We search for the pressure that brings the lattice parameter c of Pd2Ge (P6_3/mmc) to 5.57 Å within 0.01 Å, using PBEsol in Quantum ESPRESSO. We can run calculations only at 0, 2.5, 5, 7.5 and 10 GPa.

The search begins at 2.5 GPa, which gives 5.52 Å. The current result is too low, and pressure usually shortens the lattice parameters. The search therefore tries 0 GPa next and obtains 5.56 Å. That meets the target of 5.57 Å within the tolerance, and the search stops.